Which of 17 crystals of space group I-42m has a formation energy of -2.607 eV/atom, within 0.100 eV/atom? To find out, the formation energy is calculated with r2SCAN in VASP, one candidate at a time.

Each candidate's mean nearest-neighbour distance has been calculated before, and those values are collected below.

```
candidate   mean nearest-neighbour distance (Å)
CaAg2SiO4                                 1.908
In2CdSiAs4                                2.473
LaAl2BiO6                                 2.021
Li3NbO4                                   1.899
ZnBeSn2As4                                2.390
BaZrAl2O6                                 2.017
Li3PO4                                    1.697
Mg2GaCuTe4                                2.662
Na3TaO8                                   1.763
BaHfAl2O6                                 2.013
BeAg2GeS4                                 2.257
CdAg2GeTe4                                2.693
ZnGa2S4                                   2.298
TiCdCu2Te4                                2.627
InCd2CuS4                                 2.399
LaSn2O6                                   2.088
Mg2AlCuSe4                                2.448
```

Past results for crystals of space group I-42m suggest that a larger mean nearest-neighbour distance mostly comes with a higher formation energy. The search leans on that tendency when picking candidates.

The first candidate is Na3TaO8, and its formation energy comes out at -1.534 eV/atom. Since the value is above the target, the search moves to a crystal with a smaller mean nearest-neighbour distance, namely Li3PO4 (1.697 Å), which gives -2.633 eV/atom. This is within the tolerance of the target value, so this crystal is the answer.